# Minimum direct gap across crystals that contain zirconium: a search for a target value

We search among 9 crystals that contain zirconium for one with a minimum direct gap of 5.70 eV within 0.10 eV, computing one candidate at a time with G0W0@LDA in ABINIT. A relaxation with PBEsol precedes these calculations and fixes the structures.

The mean atomic mass is already known for every candidate. The table lists it:

| candidate | mean atomic mass (u) |
|---|---|
| CaZrO3 (P4mm) | 35.86 |
| ZrNF (half-Heusler) | 41.41 |
| CaZrSeO2 (P4/mmm) | 48.45 |
| BaZrSeO2 (P4/mmm) | 67.90 |
| ZrSiO4 (Cmmm) | 30.55 |
| KZrPBr2 (P-6m2) | 64.22 |
| ZrSiO4 (F-43m) | 30.55 |
| ZrHfO4 (P-4m2) | 55.62 |
| SrZrSeO2 (P4/mmm) | 57.96 |

Among crystals that contain zirconium, a higher mean atomic mass has mostly gone together with a smaller minimum direct gap in earlier results, and the search makes use of this. For SrZrSeO2, the first candidate, we obtain a minimum direct gap of 3.40 eV. Since the result is too low, we go to a lower mean atomic mass: CaZrO3, at 35.86 u, gives 5.67 eV. With its value inside the tolerance around the target of 5.70 eV, this crystal completes the search after two runs.